Here the aim is to adjust the biaxial strain in the (100) plane until the mean nearest-neighbour distance of TaNbRu2 (P4/mmm) comes within 0.01 Å of 2.73 Å. Each run is a calculation with PBEsol in VASP 6.6.1. Only the settings -3, -1.5, 0, +1.5 and +3 % are available for the calculations.

Our starting point is 0 %, which gives 2.70 Å.

The current value is too low. From physics we expect the following: stretching a crystal usually moves its atoms apart. Following this, we continue with +3 % and obtain 2.73 Å.

The result meets the target of 2.73 Å within the tolerance, and no further runs are needed.